**A search among crystals of space group I-4m2 that contain sulfur for a given maximum zone-centre phonon frequency without LO shift: progress report**

Among 13 crystals of space group I-4m2 that contain sulfur, we want one with a maximum zone-centre phonon frequency without LO shift of 398 cm⁻¹, accepting a deviation of up to 5 cm⁻¹. The candidates are run one by one with PBEsol in Quantum ESPRESSO 7.5. Below is the mean atomic mass of each candidate, which is available before any of the new calculations.

```
candidate   mean atomic mass (u)
Zn2HgSe2S                     87
Hg3Se2S                      132
Zn5TeSe2S2                    68
Mg2Cd3TeS4                    64
LiZnInS2                      50
Zn2Cd3TeS4                    72
MgZn2Se2S                     58
Mg2CdS3                       43
ZnCd2S3                       64
Mg3Se2S                       44
Mg4CdS5                       37
Zn2CdS3                       57
Zn2CdSeS2                     64
```

Among crystals of space group I-4m2 that contain sulfur, a higher mean atomic mass has mostly gone together with a lower maximum zone-centre phonon frequency without LO shift in earlier results. That trend helps decide which candidate to try next. Our first calculation was for Zn5TeSe2S2. Its maximum zone-centre phonon frequency without LO shift is 302 cm⁻¹. Too low. We therefore moved to a lower mean atomic mass and took Mg4CdS5, with 37 u. It yields 398 cm⁻¹. With this value inside the tolerance, the search is complete and this crystal is the answer.